Search among 9 crystals of space group Ama2 that contain selenium for a Young's modulus of 34 GPa, within 1 GPa. Each candidate is calculated separately with PET-OMat-S, using UPET. The table gives the formation energy of the candidates, taken from earlier calculations.

| candidate | formation energy (eV/atom) |
|---|---|
| CuAgHgGeSe4 | -0.16 |
| Zn4TeSe2S | -0.65 |
| In2CuAgSe4 | -0.39 |
| TiZnCu2Se2S2 | -0.61 |
| GaCuSiSe4 | -0.41 |
| CdAg2SnTe2Se2 | -0.23 |
| BeCu2SnSe4 | -0.34 |
| Ag2HgGeTe3Se | -0.13 |
| CdAg2SnSe4 | -0.28 |

For crystals of space group Ama2 that contain selenium, earlier results indicate that the Young's modulus is mostly lower where the formation energy is higher. The choice of candidates follows this trend.

The first candidate is TiZnCu2Se2S2. Its Young's modulus comes out at 47 GPa. The value is above the target. The next candidate, GaCuSiSe4, has a higher formation energy of -0.41 eV/atom and yields 51 GPa. GaCuSiSe4 breaks the rule of thumb: its result is further from the target. Other factors than the formation energy matter here. The search continues. Since the value exceeds the target, we move to a higher formation energy and take CuAgHgGeSe4, whose formation energy is -0.16 eV/atom. The result is 35 GPa. This crystal meets the target 34 GPa within the tolerance, so it is the one sought. The search ends after three runs.